## Looking among crystals of three elements for a set volume per atom

Aim: among 13 crystals of three elements, find one with a volume per atom of 29.769 Å³, within 0.800 Å³. Candidates are calculated one by one with LDA in VASP.

The candidates, with their known mean atomic mass:

| candidate | structure | mean atomic mass (u) |
|---|---|---|
| LiNbN2 | R-3m | 32.0 |
| Al3InSb4 | P-4m2 | 85.4 |
| Si5GeN8 | I-4 | 23.2 |
| Pb3TeSe2 | P2_1/m | 151.2 |
| LiLaI4 | Pmc2_1 | 108.9 |
| ScBN2 | Pna2_1 | 20.9 |
| HfTiO4 | P-42_1m | 48.4 |
| Li6ZnCl8 | Fm-3m | 26.0 |
| In3AsP2 | P6_3mc | 80.2 |
| NbWSi4 | C2/m | 64.8 |
| Ta5CN4 | R-3m | 97.3 |
| Fe2Pd9Pt | P4/mmm | 105.4 |
| MgZrSb2 | R-3m | 89.8 |

In earlier results for crystals of three elements, the volume per atom was mostly larger where the mean atomic mass was higher. This rule, limited to crystals of three elements, informs the selection.

First candidate: HfTiO4. It gives 11.088 Å³. The result falls short. Choosing a higher mean atomic mass leads to Pb3TeSe2 (151.2 u), which gives 29.246 Å³. Having found the crystal that meets the target, the search stops after two runs.